## Worked example: which biaxial strain in the (0001) plane yields the wanted minimum direct gap for SrPtTeO6 (P312)

The minimum direct gap of SrPtTeO6 (P312) depends on the biaxial strain in the (0001) plane. We look for the biaxial strain in the (0001) plane at which it equals 3.33 eV, within 0.03 eV. All runs use r2SCAN in the unnamed code. Only the settings -4.5, -3, -1.5 and 0 % are available for the calculations.

A first calculation at 0 % yields 2.82 eV. A first result below the target at the outermost setting leaves only one direction open. The search therefore turns to -3 % and finds 3.16 eV. A linear estimate from the last two runs gives about -4.5 %. The nearest setting we can use is -4.5 %. There the value is 3.32 eV. This is within the tolerance. The search ends here.